Effect of share of Mg replaced by Zn on the maximum zone-centre vibration frequency of MgO (rock salt)

The aim is the share of Mg replaced by Zn giving MgO (rock salt) a maximum zone-centre vibration frequency of 453.6 cm⁻¹, within 4.0 cm⁻¹, found by PET-OMAD-S calculations in UPET. The computed data cover only the settings 0, 25, 50, 75 and 100 %.

At 50 % the result is 504.3 cm⁻¹.

As the value is too high and the trend unknown, a second run at 100 % yields 456.0 cm⁻¹.

The target of 453.6 cm⁻¹ is thus met within the tolerance.